### Crystals of three elements screened for a given maximum zone-centre phonon frequency without LO shift

Calculations with PET-OMat-S in UPET were run one candidate at a time to find which of 9 crystals of three elements had a maximum zone-centre phonon frequency without LO shift of 434 cm⁻¹, within 20 cm⁻¹. For each candidate, the volume per atom was available from previous calculations. These values are listed here.

```
candidate          volume per atom (Å³)
Zn2TeSe (R-3m)                   21.722
Co3PtSi4 (Pm)                    12.680
YScN2 (R-3m)                     13.122
Pb4SeS3 (Cmmm)                   27.816
In2HgS4 (I-4)                    27.152
Mg3NCl3 (Pm-3m)                  17.112
Al5Co2Pt3 (C2/m)                 13.564
ScCo3B2 (P6/mmm)                 10.239
LaFe3Si2 (P6/mmm)                14.808
```

For crystals of three elements, earlier results had shown that the volume per atom and the maximum zone-centre phonon frequency without LO shift mostly moved in opposite directions, with a larger volume per atom giving a lower maximum zone-centre phonon frequency without LO shift. We relied on this when choosing. The first candidate was LaFe3Si2, whose maximum zone-centre phonon frequency without LO shift came out at 413 cm⁻¹. Because the last result was too low, Al5Co2Pt3, with a smaller volume per atom of 13.564 Å³, was calculated next and gave 340 cm⁻¹. With Al5Co2Pt3, the result moved away from the target although the rule of thumb suggested otherwise, so the volume per atom was not the only factor at work. The search continued. With the result too low, we chose ScCo3B2, whose volume per atom of 10.239 Å³ was smaller. Its calculation gave 670 cm⁻¹. A linear estimate from the last two results placed the target near a volume per atom of 12.617 Å³. The closest remaining candidate was Co3PtSi4 (12.680 Å³), which gave 438 cm⁻¹. This was the crystal in question, found after four runs.